**Workflow record: band gap of CdPbS2 (I4/mcm) controlled by pressure**

The question was which pressure gave CdPbS2 (I4/mcm) a band gap of 0.77 eV, within 0.01 eV. It was answered with calculations using TASK in GPAW. Structural relaxation had been done earlier with r2SCAN, and those structures were used as input. The set of settings at which runs could be made was restricted to 0, 1.5, 3, 4.5 and 6 GPa.

The search began at 0 GPa, which gave 0.82 eV. A value that was too high came from the first run, which had used the setting at the end of the range. The search therefore continued with 1.5 GPa on the only side left, and this run gave 0.76 eV.

The result lay close enough to the target of 0.77 eV, so the search stopped here. Interpolating between the runs, exactly 0.77 eV would have been reached at about 1.25 GPa.